**The band gap of ZnSe (wurtzite) as a function of share of Zn replaced by Hg**

The question is this. At which share of Zn replaced by Hg does the band gap of ZnSe (wurtzite) reach 0.31 eV, within 0.10 eV? We answer it with calculations using HSE06 in VASP. These results rest on structures relaxed with r2SCAN, which is another method than the one used here. Not every setting can be computed. The runs are limited to 0, 25, 50 and 75 %.

At 25 %, the starting point, the value comes out as 1.51 eV. That is too high. One run does not show which way to go, so a second run follows at 50 %. It gives 0.92 eV. Following the straight line through the last two runs leads to about 76 %. So the next run is at 75 %, which yields 0.35 eV. The result lies within the tolerance, so no further runs are needed.